**Search over pressure for a target mean nearest-neighbour distance of Y2AgO4 (I4/mmm)**

Calculations with PBEsol in VASP are used to find the pressure at which the mean nearest-neighbour distance of Y2AgO4 (I4/mmm) comes to 2.119 Å, within 0.004 Å. Calculations can be carried out only at the following settings: 0, 4, 8 and 16 GPa.

A first run was made at 0 GPa, giving 2.155 Å. The value obtained so far is too high. Since pressure usually brings the atoms closer together, the next run is made with 8 GPa, which gives 2.129 Å. Since the last step moved in the right direction but fell short, a run further on, at 16 GPa, was made and gave 2.107 Å. Between the neighbouring settings 8 GPa and 16 GPa, the results pass the target of 2.119 Å, yet neither is within the tolerance. It is estimated by linear interpolation that the target is reached at about 11.6 GPa. The closest value obtained is 2.129 Å, with 8 GPa.